Matching a target volume per atom in Zr6NiTe2 (P-62m) by varying the biaxial strain in the (10-10) plane

For Zr6NiTe2 (P-62m), the aim is a volume per atom of 19.61 Å³ within 0.03 Å³. The biaxial strain in the (10-10) plane is varied, and each setting is calculated with LDA in VASP 6.6.1. The calculations are restricted to the following settings: -2.4, -1.6, -0.8 and 0 %.

The initial setting is -1.6 %, and it gives 19.81 Å³.

Because stretching a crystal usually gives it more volume, a result that is too high tells us which side of the range to try next. We therefore choose -2.4 % and obtain 19.62 Å³.

This lies within the tolerance, which completes the search.